Our question concerns Y2C (R-3m): which pressure yields a density of 5.12 g/cm³ within 0.02 g/cm³? We proceed by running PBEsol calculations in the unnamed code. Since calculations could be done at 0, 1.5, 3, 4.5 and 6 GPa only, the question must be answered among these values.

The first run, at 4.5 GPa, gives 5.03 g/cm³.
With the value too low, the relevant fact is that pressure raises the density. Accordingly the next run uses 6 GPa, giving 5.12 g/cm³.
The result is therefore acceptable and no further runs are needed.